A sequence of runs with PET-OMAD-S in UPET is carried out to identify the pressure at which the density of Hf2Sn2Pb3C3 (R3m) equals 10.63 g/cm³ within 0.03 g/cm³. The settings considered here are restricted to 0, 2, 4 and 6 GPa.

An initial run is made at 0 GPa and results in 9.99 g/cm³. It is known that pressure raises the density. With the current value too low, the calculation was therefore repeated at 4 GPa, which yielded 10.43 g/cm³. From a straight line through the two most recent results, the target is expected at about 5.8 GPa. The run is made at 6 GPa, the nearest available setting, and gives 10.62 g/cm³. This lies within the tolerance, and the search was concluded after three runs.